The search looked for an electron affinity of 5.29 eV, within 0.05 eV, among 15 sheets that contain selenium. Each candidate was calculated in turn in the unnamed code at the PBE+D3(BJ) level.

The following table lists the mean nearest-neighbour distance of every candidate, as obtained in earlier calculations.

\begin{tabular}{lrr}
\hline
candidate & form & mean nearest-neighbour distance (Å) \\
\hline
Hf3Se2S4 & 2 layers & 2.5633 \\
Re3Se4Cl & 2 layers & 2.4796 \\
HfPt2Se6 & single layer & 2.5435 \\
In2SeS & single layer & 2.5695 \\
MgSbSe3 & 3 layers & 2.5610 \\
MoSeS & single layer & 2.4421 \\
SnSeS & single layer & 2.6348 \\
Ga3Te2Se & 2 layers & 2.5204 \\
GeAsSe & 2 layers & 2.4104 \\
Sn2SeS3 & single layer & 2.6104 \\
GaInTeSe & 2 layers & 2.6379 \\
Sn3Se2S4 & single layer & 2.6102 \\
Bi2Sb2Te3Se3 & single layer & 2.9000 \\
Nb2SeS3Br4 & 2 layers & 2.4292 \\
ZrHf2Se4S2 & 2 layers & 2.5990 \\
\hline
\end{tabular}

Among sheets that contain selenium, a larger mean nearest-neighbour distance had mostly gone with a larger electron affinity in earlier results. The choice was guided by this.

ZrHf2Se4S2 was calculated first. Its electron affinity was 5.17 eV.

To raise the value, SnSeS was calculated next, its mean nearest-neighbour distance being 2.6348 Å and thus larger. The result was 5.29 eV.

The search ended here, since this was the crystal that had been sought.